Screening crystals of space group Pm that contain oxygen for a given shear modulus

The aim is to find which of 13 crystals of space group Pm that contain oxygen has a shear modulus of 62.3 GPa, within 4.0 GPa. The shear modulus is calculated with PBEsol in VASP, one candidate at a time.

The following table summarizes the formation energy of the candidates, as obtained in earlier calculations.

| candidate | formation energy (eV/atom) |
|---|---|
| HfSiGeSnO8 | -2.4057 |
| Li6AsPO8 | -2.2362 |
| K2Y2S3O | -2.1122 |
| Ta2NbSbO10 | -2.3642 |
| ZrSiGeSnO8 | -2.3596 |
| Mg2ZnCdTeSO2 | -1.2638 |
| Mg2ZnCdS2O2 | -1.4640 |
| ZnGeO2 | -1.2202 |
| RbNa3Li4O4 | -1.4620 |
| K2Y2SO3 | -2.5603 |
| Ba2SeSO6 | -2.1595 |
| Pb2SeSO6 | -1.2479 |
| Mg3CdO4 | -2.2683 |

In earlier results for crystals of space group Pm that contain oxygen, those with a higher formation energy mostly had a lower shear modulus. The search relies on this trend when choosing candidates.

The calculation for ZrSiGeSnO8, the first candidate, gives 111.8 GPa. Because the last result is too high, the search moves to a crystal with a higher formation energy, namely Mg2ZnCdS2O2 (-1.4640 eV/atom). The result is 23.7 GPa. This is too low, so the next candidate should have a lower formation energy: K2Y2S3O, with -2.1122 eV/atom. It gives 27.5 GPa. The result lies below the target, so the search turns to Mg3CdO4, whose formation energy of -2.2683 eV/atom is lower. Its calculated value is 37.4 GPa. The interval from -2.3596 eV/atom to -2.2683 eV/atom is where, according to the results and the guiding rule, the formation energy of the wanted crystal should lie. None of the candidates not yet computed falls inside it, and the search therefore ended without a result. Its closest approach was Mg3CdO4, at 37.4 GPa.